### Target lattice parameter c of ReWO6 (P4/mmm): scan over pressure

The question was at which pressure the lattice parameter c of ReWO6 (P4/mmm) would come to 7.5734 Å, with a tolerance of 0.0060 Å. Calculations with PET-OMat-S in UPET 0.3.1 were used to answer it. Runs could be carried out only at 0, 4, 8 and 12 GPa.

The search began with a run at 0 GPa and a result of 7.6601 Å. Because pressure usually shortens the lattice parameters, a value that was too high pointed towards 8 GPa. The run at 8 GPa gave 7.5766 Å. This met the requirement, and no further runs were made.